**Screening films with (001) faces for a given ionisation energy**

Candidates: 13 films with (001) faces. Wanted: an ionisation energy of 4.779 eV, allowing 0.100 eV. Each is calculated in turn with r2SCAN in VASP 6.6.1. All crystal structures had first been relaxed with PBEsol. Table of band gaps for the candidates, taken from earlier calculations:

| candidate | crystal structure | film | band gap (eV) |
|---|---|---|---|
| AlN(001) | rock salt | 10.1 Å | 3.837 |
| AlHO2(001) | Pa-3 | 11.9 Å | 5.014 |
| KSbF6(001) | Fm-3m | 4.5 Å | 6.340 |
| In3Tl2I5(001) | – | 12 Å, Tl at the surface | 1.792 |
| MgGeO3(001) | C2/c | 10.2 Å | 3.249 |
| MgS(001) | rock salt | 12.9 Å | 3.413 |
| GaN(001) | rock salt | 8.4 Å | 0.748 |
| Si(001) | diamond | 6.8 Å, H-capped | 1.898 |
| CaSe(001) | rock salt | 8.8 Å | 2.656 |
| LiInO2(001) | I4_1/amd | 9.3 Å | 1.608 |
| RbFeS2(001) | C2/c | 9.5 Å | 0.186 |
| TiO2(001) | rutile | 5.9 Å | 3.099 |
| SiGe2Cl(001) | – | 10 Å, H-capped, Cl at the surface | 1.037 |

For films with (001) faces, a larger band gap has mostly gone with a higher ionisation energy in earlier results. This guides the choice here.

Began with In3Tl2I5(001) and got 5.075 eV.

Result above target. Next candidate LiInO2(001), whose band gap of 1.608 eV is smaller. It gives 5.353 eV.

The result for LiInO2(001) moved away from the target, against the rule of thumb, so band gap is not all that counts. Carrying on. Since the last result is too high, tried SiGe2Cl(001) (a smaller band gap, 1.037 eV) and got 6.042 eV.

This went the wrong way. SiGe2Cl(001) does not follow the rule, so there is more to it than the band gap. Search continues. Result above target. Next candidate RbFeS2(001), whose band gap of 0.186 eV is smaller. It gives 4.776 eV.

This is the crystal sought (target 4.779 eV). Search stopped after four runs.